**Strain along [0001] under uniaxial stress as a route to a target volume per atom in Zn4CdSe4S (R3m)**

For Zn4CdSe4S (R3m), the aim is a volume per atom of 23.25 Å³, within 0.02 Å³, and the strain along [0001] under uniaxial stress needed for it is sought through calculations with Stillinger-Weber in LAMMPS 22 Jul 2025. Runs could be performed at -1.5, -0.75, 0, +0.75 and +1.5 % and at no other settings.

A first calculation at 0 % gives 23.12 Å³. Here the value was too low, and stretching a crystal usually gives it more volume. The next setting chosen on that basis was +1.5 %, giving 23.26 Å³. The result falls within the tolerance, which concluded the search.